**Looking through crystals of two elements for a target transverse speed of sound**

Among 12 crystals of two elements, one with a transverse speed of sound of 1.527 km/s, within 0.050 km/s, is wanted. The calculations are done with EAM in LAMMPS, candidate by candidate.

Earlier calculations give the mean nearest-neighbour distance for every candidate, as shown in the following table.

| candidate | structure | mean nearest-neighbour distance (Å) |
|---|---|---|
| ZrTa | R-3m | 3.07 |
| Ag2Mo5 | Fmmm | 2.72 |
| AlMo2 | fluorite | 2.63 |
| CuAg | R-3m | 2.74 |
| Au3Pt5 | I4/mmm | 2.86 |
| Fe3Pd | C2/m | 2.55 |
| Ta7Ag | Im-3m | 2.87 |
| AlCu3 | Cu3Au type | 2.57 |
| W3Mo4 | R3m | 2.73 |
| TaW6 | Fmmm | 2.74 |
| AgAu4 | R-3m | 2.87 |
| Fe3Pd5 | Pm | 2.62 |

For crystals of two elements, a larger mean nearest-neighbour distance has mostly gone together with a lower transverse speed of sound in earlier results, and this helps us decide which candidate to try. The search starts with AlMo2, which gives 2.182 km/s. The value lies above the target. We therefore choose a crystal with a larger mean nearest-neighbour distance, namely Au3Pt5 (2.86 Å), which gives 1.545 km/s. The search ends here, as this crystal matches what we were looking for.